The task was to determine at which biaxial strain in the (100) plane Ga2Fe6C (P4/mmm) has a maximum atomic spin moment of 2.22 μB to within 0.01 μB. I answered it with PBEsol runs in VASP 6.6.1. Calculations can be carried out at -3.6, -2.4, -1.2 and 0 % and at no other setting.

Starting point: -2.4 %, result 2.19 μB. The value is below the target. To find the direction, I tried -1.2 %, which gave 2.22 μB. The result lies within the tolerance of the target, so no further runs are needed.